Calculations with PBEsol in VASP 6.6.1 are used to find the pressure at which the lattice parameter c of CoNiRuSi6 (I4mm) equals 16.772 Å within 0.006 Å. Only the settings 0, 1.5, 3, 4.5 and 6 GPa are available for calculation, and no values in between can be run.

The first run, at 6 GPa, gives 16.689 Å. It is known that pressure usually shortens the lattice parameters. Because the current value is too low, the next run used 4.5 GPa and obtained 16.716 Å. A straight line through the last two runs reaches the target at about 1.4 GPa. The nearest available setting, 1.5 GPa, gives 16.771 Å. That result is within the tolerance, and the search stops after three runs.

Each run mentioned above appears in the table below, listed in the order it was made.

| pressure (GPa) | c (Å) |
|---|---|
| 6 | 16.689 |
| 4.5 | 16.716 |
| 1.5 | 16.771 |